One of 13 crystals of two elements with a heat capacity at 300 K of 23.82 J/(K·mol of atoms), within a tolerance of 0.40 J/(K·mol of atoms), is sought. The candidates are calculated in turn with PET-OMAD-S, using UPET. The table below lists the known mean atomic mass of each candidate.

| candidate | mean atomic mass (u) |
|---|---|
| Ca2Bi (I4/mmm) | 96 |
| AlN (zinc blende) | 20 |
| ZnO (wurtzite) | 41 |
| HfNi (Cmcm) | 119 |
| Mo3Si (Pm-3n) | 79 |
| Ta3Ga2 (P4/mbm) | 136 |
| AuPt3 (Cu3Au type) | 196 |
| AlN (rock salt) | 20 |
| Al3Cu (Cu3Au type) | 36 |
| Ga2Se3 (R-3c) | 75 |
| CsCl (rock salt) | 84 |
| Au3Rh (Cu3Au type) | 173 |
| GaPd (P2_13) | 88 |

Earlier results for crystals of two elements show that those with a higher mean atomic mass mostly have a higher heat capacity at 300 K. This is used to guide the choice of candidates.

The first candidate is Au3Rh, for which a heat capacity at 300 K of 25.12 J/(K·mol of atoms) is obtained.

The value is too high. The next candidate is therefore Ta3Ga2, whose mean atomic mass is lower, at 136 u, and for which 23.73 J/(K·mol of atoms) is obtained.

With this, the crystal that was sought has been found.